### Which strain along [0001] under uniaxial stress gives Nb2AlC (P6_3/mmc) the wanted mean nearest-neighbour distance

The question is at which strain along [0001] under uniaxial stress the mean nearest-neighbour distance of Nb2AlC (P6_3/mmc) reaches 2.3733 Å, within 0.0010 Å. I answered it with PBE calculations in VASP 6.6.1. The setup allows runs at 0, +1.2, +2.4 and +3.6 % and at no other settings.

At +3.6 %, the first run gives 2.3769 Å.

The value so far is too high. Since stretching a crystal usually moves its atoms apart, the next run was +2.4 %, which gave 2.3701 Å. The search ends without a setting inside the tolerance. +2.4 % and +3.6 % are neighbours, and 2.3733 Å falls between their results, yet both miss it. +2.4 % comes closest with 2.3701 Å. Interpolating linearly between the two gives about +3.0 % for 2.3733 Å.